### Screening crystals of space group R3m by longitudinal speed of sound

To find which of 13 crystals of space group R3m reaches a longitudinal speed of sound of 3.8 km/s (within 0.2 km/s), I ran SevenNet-0 in SevenNet on one candidate after another.

I collected the mean nearest-neighbour distance of the candidates from earlier calculations in this table:

```
candidate,mean nearest-neighbour distance (Å)
Cd2TeSe,2.738
TiMoC,2.107
CaHfO2F2,2.159
MgPbSeS,2.782
Hf2PC,2.235
Cd3PbSe4,2.718
GaAlSb2,2.694
AlAuSe2,2.484
Mg2Cu3O5,1.970
Al5As3P2,2.416
Sc4InN5,2.119
AlGaO3,1.908
MgZn4O5,2.000
```

Among crystals of space group R3m, a larger mean nearest-neighbour distance has mostly gone with a lower longitudinal speed of sound in earlier results. I relied on that when picking candidates.

1. I started with Mg2Cu3O5, which gives 5.7 km/s.
2. Since the value is too high, the next choice is Al5As3P2, whose mean nearest-neighbour distance is larger at 2.416 Å. The result is 6.3 km/s.
3. That result for Al5As3P2 goes against the trend, so the mean nearest-neighbour distance alone doesn't decide it. I continued from this point. With the value too high, the next candidate is MgPbSeS, with a larger mean nearest-neighbour distance (2.782 Å). It yields 3.9 km/s.

So this is the crystal I was looking for.